This search goes through 15 crystals that contain carbon for a band gap of 2.66 eV, within 0.10 eV. MS2 calculations in VASP 6.6.1 treat one candidate at a time. Structures had been relaxed with PBEsol before these calculations. The table lists the known mean atomic mass for each candidate.

```
candidate    structure  mean atomic mass (u)
TiCr4C5           R-3m                    32
SiC           wurtzite                    20
HfSi3C4          P-4m2                    39
Si3CO8              C2                    19
TaNbC              R3m                    95
HfWCN              R3m                    97
Al4C3             R-3m                    21
Si4SnC5            I-4                    29
Ti4TaC5         I4/mmm                    43
Si3Ge2C3          Fmm2                    33
TaC          rock salt                    96
ZrTiC2          P4/mmm                    41
HfC        zinc blende                    95
SrSe2C2N2         C2/c                    43
ZrNb2C        P6_3/mmc                    72
```

In earlier results for crystals that contain carbon, mean atomic mass and band gap mostly move in opposite directions. A candidate with a higher mean atomic mass is therefore expected to have a smaller band gap.

The search starts with Al4C3, which gives 1.55 eV. That is too low, so the next candidate has a lower mean atomic mass: Si3CO8, at 19 u. It gives 6.38 eV. That is too high, so the next candidate has a higher mean atomic mass: SiC, at 20 u. It gives 2.62 eV. The result lies within the tolerance, so this is the crystal being sought.